The question is which of 11 crystals of four elements has a longitudinal speed of sound of 3.83 km/s, within 0.10 km/s. The longitudinal speed of sound is calculated for one candidate at a time with PBEsol in the unnamed plane-wave code.

Earlier calculations provide volume per atom for all candidates, as summarised below.

```
candidate,structure,volume per atom (Å³)
Sn6Te2Se3S,P3m1,27.311
TiTaNbN3,I4mm,10.129
NaHf2BiO6,R3,13.299
B3SbAsP,Cm,14.100
Y3Sc2InSb6,P3m1,27.118
Hf2VCN2,P3m1,10.675
ZrTa2SiC4,P3m1,13.438
ZnCu2SiSe4,I-4,20.729
Cd5HgTe4Se2,P3m1,32.168
Hf4BiAsP2,P-6m2,19.478
GaIn3Sb2As2,P-4m2,29.864
```

The choice was guided by a trend seen in earlier results for crystals of four elements: a larger volume per atom mostly comes with a lower longitudinal speed of sound.

Cd5HgTe4Se2 was calculated first and gives 3.17 km/s. As the result is below the target, GaIn3Sb2As2 was chosen next for its smaller volume per atom (29.864 Å³). This gives 3.79 km/s. With the target of 3.83 km/s matched within tolerance, the search ends at this crystal after two runs.